This section looks for the biaxial strain in the (0001) plane at which LuAlO3 (R3c) has a minimum direct gap of 4.771 eV. A deviation of 0.030 eV is allowed. The calculations use PBEsol in VASP. Results can be computed for -0.8, 0, +0.8 and +1.6 %, but not for any other setting.

At 0 %, the first run gives 5.115 eV. So far the value is too high. A single run cannot show the direction. The next run is at +1.6 %. It gives 4.768 eV.

This result is within the tolerance of the target. The search ends here. An interpolation between the runs gives about +1.586 % for exactly 4.771 eV.